For Rb2WO4 (C2/m), we look for the biaxial strain in the (001) plane that gives a density of 4.82 g/cm³, to within 0.01 g/cm³. Each run is a PET-MAD-S 1.6+D3(BJ) calculation in UPET 0.3.1. The choice is restricted to 0, +0.75, +1.5 and +2.25 %, since these are the only settings at which a run can be made.

Starting at 0 %, we find 4.99 g/cm³. So far the value is too high. Physics gives a clear hint here: stretching a crystal usually lowers its density. Following that hint, we move to +0.75 % and obtain 4.93 g/cm³. Drawing a straight line through the last two results, we expect the target at roughly +2.12 %. We run at +2.25 %, the closest available setting, and obtain 4.82 g/cm³. That is close enough to the target of 4.82 g/cm³, so we stop.